Using MACE-MPA-0 in MACE 0.3.16, we calculate the transverse speed of sound of 11 crystals that contain barium one by one until a value of 2.98 km/s, within 0.07 km/s, is found. Earlier calculations provide the volume per atom of each candidate, listed as follows.

| candidate | structure | volume per atom (Å³) |
|---|---|---|
| Ba2HfTiO6 | P4/mmm | 14.02 |
| Ba2CdO3 | Pnma | 19.01 |
| Ba2O3 | I4_1md | 19.55 |
| Ba2HfPbO6 | Fm-3m | 15.58 |
| BaMgS2 | R-3m | 25.25 |
| KBaZrNbO6 | F-43m | 14.43 |
| BaYAg2O5 | P4/mmm | 15.10 |
| Ba2HfTiO6 | Fm-3m | 13.96 |
| Ba2TiRuO6 | Amm2 | 13.41 |
| Ba3ZrSn2O9 | P4/mmm | 14.93 |
| BaPO3 | P2_1/c | 18.26 |

Among crystals that contain barium, a larger volume per atom mostly goes with a lower transverse speed of sound, according to earlier results. The search uses this trend.

We start with KBaZrNbO6, which gives 4.12 km/s. The value is too high. We therefore turn to Ba2CdO3, whose volume per atom is larger at 19.01 Å³, and obtain 2.18 km/s. A straight line through the last two results puts the target at a volume per atom of about 17.12 Å³. Of the remaining candidates, BaPO3 comes nearest (18.26 Å³), and it gives 2.00 km/s. With BaPO3, the result departs further from the target, contrary to expectation. Factors other than the volume per atom therefore matter, and we continue. To raise the result, we select Ba3ZrSn2O9, with a smaller volume per atom of 14.93 Å³. Its value is 3.54 km/s. The linear estimate from the last two results places the target near a volume per atom of 16.14 Å³. The closest remaining candidate is Ba2HfPbO6, at 15.58 Å³, which yields 3.00 km/s. The search is thus complete after five runs, with this crystal as the result.